This search varies the strain along [001] under uniaxial stress for ZrGeTe (P4/nmm). The target is a volume per atom of 20.69 Å³, give or take 0.02 Å³. The calculations use PBE+D3(BJ) in GPAW. We can run at -2.4, -1.2, 0, +1.2 and +2.4 %. No other settings are possible.

The first run, at 0 %, gives 20.97 Å³. So far the result is too high. Since stretching a crystal usually gives it more volume, the next run uses -2.4 %. The result is 20.69 Å³. This result meets the target. The search stops after two runs.